For Nb3B2 (P4/mbm), I searched for the share of Nb replaced by Hf that gives a lattice parameter c of 3.303 Å within 0.004 Å, using r2SCAN in VASP 6.6.1. The setting can only take the values 0, 16.7, 50, 83.3 and 100 %.

Starting at 83.3 % gives 3.448 Å. The value is above target. To find the direction, a second run at 16.7 % gives 3.311 Å.

Continuing in the same direction to 0 % gives 3.293 Å. Result: no match. The neighbouring settings 0 % and 16.7 % straddle 3.303 Å, and neither is within the tolerance. 16.7 % is nearest, at 3.311 Å, and a linear estimate between them places the target at about 9 %.